We want to find the strain along [0001] under uniaxial stress at which Ga3In4As6P (R3m) has a mean nearest-neighbour distance of 2.5413 Å, to within 0.0006 Å, using PET-OMat-S in UPET. Runs are only possible at the following settings: -1.5, -1, -0.5 and 0 %.

The first run, at 0 %, gives 2.5493 Å. Our current value is too high. Physics points the way here: stretching a crystal usually moves its atoms apart. Following that, we moved to −0.5 % and obtained 2.5451 Å.

A straight line through the last two runs reaches the target at about −0.95 %. The nearest available setting is −1 %, and it gives 2.5411 Å. With that, the result sits within the tolerance of the target, and the search closes after three runs.

For reference, all of these runs are collected here in the order in which they were made.

```
strain (%)	mean nearest-neighbour distance (Å)
0	2.5493
-0.5	2.5451
-1	2.5411
```